Among 12 crystals that contain sodium, we look for a minimum direct gap of 5.678 eV. Anything within 0.200 eV will do. The minimum direct gap comes from PBE0@PBE calculations in GPAW 26.7.0, done for one candidate after another. The crystal structures were relaxed beforehand, with PBEsol.

Each candidate's mean atomic mass is known in advance. The table gives it:

```
candidate  structure  mean atomic mass (u)
KNa2Sb       Heusler                    52
NaTlO         P6_3mc                    81
NaInSe2         R-3m                    74
NaTlO2          R-3m                    65
NaClO4          Cmcm                    20
RbNaI2O8        R-3m                    41
NaHO            Cmcm                    13
Na2TaNbO6         R3                    42
Na3SbSe4       I-43m                    63
NaNO2           Imm2                    17
NaBrO3         P2_13                    30
Na5InS4       P2_1/m                    36
```

Among crystals that contain sodium, a higher mean atomic mass mostly goes with a smaller minimum direct gap. This guides our choice.

Candidate one is NaTlO2, with a result of 2.540 eV. To bring the value up, the next candidate has a lower mean atomic mass: Na5InS4 (36 u). The result is 3.717 eV. Since the value is too low, a crystal with a lower mean atomic mass is chosen next. This is NaNO2, with 17 u, and it gives 5.388 eV. From a straight line through the last two results, we expect the target near a mean atomic mass of 14 u. Among those left, NaHO is nearest, with 13 u. There we get 5.568 eV. That is our crystal. In total we made four runs.